## The effective hole mass of crystals of space group I-4m2 and a search for a target value

Which of 11 crystals of space group I-4m2 has an effective hole mass of 0.762 mₑ, within 0.100 mₑ? Calculations in VASP with r2SCAN answer this, one candidate after another.

Earlier calculations give the band gap of each candidate. The table lists them.

```
candidate,band gap (eV)
Sc2AsPO8,4.9
Ga4InP5,1.7
B3PN2,1.6
Ga3B2N5,3.4
YSc2AlN4,0.8
Ga4InAs5,0.6
TaVBi2O8,3.0
Al2GaP3,1.9
Ga4InN5,1.3
YTaSiGeO8,3.9
SiGe2,0.7
```

Within crystals of space group I-4m2, crystals with a larger band gap mostly show a larger effective hole mass. This comes from earlier results. It guides which candidate we try.

The search begins with Ga4InAs5, which gives 0.096 mₑ.

The result is too low. The search moves to a larger band gap. The next candidate is B3PN2, at 1.6 eV. It yields 0.284 mₑ.

A straight line through the last two results puts the target at a band gap of about 4.1 eV. Among the remaining candidates, YTaSiGeO8 comes nearest, at 3.9 eV. It gives 2.607 mₑ.

By a straight line through the last two results, the target lies near a band gap of 2.1 eV. We take Al2GaP3, whose band gap of 1.9 eV is closest among those left. It gives 0.318 mₑ.

This is below the target. A larger band gap should help. TaVBi2O8 has a band gap of 3.0 eV, and its result is 0.782 mₑ.

This is within the tolerance of the target. This crystal is the one we were looking for.